### Sifting through crystals that contain sulfur for a given band gap

Among 9 crystals that contain sulfur, the aim is one with a band gap of 2.48 eV, give or take 0.07 eV. The band gap is calculated with GLLB-SC in GPAW 26.7.0 for one candidate after another. Structural relaxation was done beforehand, with r2SCAN. Known values of mean atomic mass for all candidates are collected below.

| candidate | structure | mean atomic mass (u) |
|---|---|---|
| Mg2ZnCdSe2S2 | C2/m | 56.06 |
| ZnPbSeS | Pmm2 | 95.90 |
| Cd3Te2S | P31m | 104.08 |
| HfSiS4 | I4_1/amd | 55.80 |
| Cd6Te4SeS | P3 | 107.99 |
| ZrSnSe2S2 | P-4 | 72.00 |
| ZnCdSeS | Pmc2_1 | 72.21 |
| Zn2SeS | Cm | 60.45 |
| BaAg2SnS4 | I222 | 75.00 |

A useful pattern holds for crystals that contain sulfur in earlier results: a higher mean atomic mass mostly comes with a smaller band gap. First up is Cd3Te2S, with a result of 1.01 eV. Since the value is below the target, ZrSnSe2S2 follows, its mean atomic mass of 72.00 u being lower. It returns 2.26 eV. To bring the value up, a crystal with a lower mean atomic mass is chosen: Zn2SeS, at 60.45 u. It gives 2.85 eV. After three runs, the search ends without a match. Judging by the results so far and the rule that steered the search, the crystal being sought should have a mean atomic mass between 60.45 u and 72.00 u, yet none of the untried candidates falls in that range. The nearest result came from ZrSnSe2S2, at 2.26 eV.